Goal: a longitudinal speed of sound of 4.68 km/s, to within 0.07 km/s. The candidates are 9 crystals that contain indium. PET-OMAD-S calculations in UPET are run for one at a time.

We start from earlier calculations. They give the following mean nearest-neighbour distance for the candidates.

```
candidate    structure  mean nearest-neighbour distance (Å)
In2AsP            Imma                                 2.74
InBAsP            Pmm2                                 2.18
In4Sb3P           Pmm2                                 2.69
Al2InSbAs2       I-4m2                                 2.54
Al2In4PN5           Cm                                 2.07
ZnInBiTe           R3m                                 2.74
AlIn2As3          Imm2                                 2.52
Ga5InSb2As4         Pm                                 2.50
In7Sb4As3           Cm                                 2.70
```

We can use a trend here. Earlier results for crystals that contain indium show that the longitudinal speed of sound is mostly lower where the mean nearest-neighbour distance is larger. This points to the next candidate.

The first candidate is Al2In4PN5. Its longitudinal speed of sound comes out at 5.95 km/s. The value is above the target. Next is Ga5InSb2As4, with a larger mean nearest-neighbour distance of 2.50 Å. It gives 4.14 km/s. This falls short. A smaller mean nearest-neighbour distance should help, so InBAsP is tried. Its mean nearest-neighbour distance is 2.18 Å, its result 5.26 km/s. The search ends here without a match. From the results so far and the rule behind the search, the wanted crystal should have a mean nearest-neighbour distance between 2.18 Å and 2.50 Å. None of the untried candidates falls in that range. The closest result came from Ga5InSb2As4, at 4.14 km/s.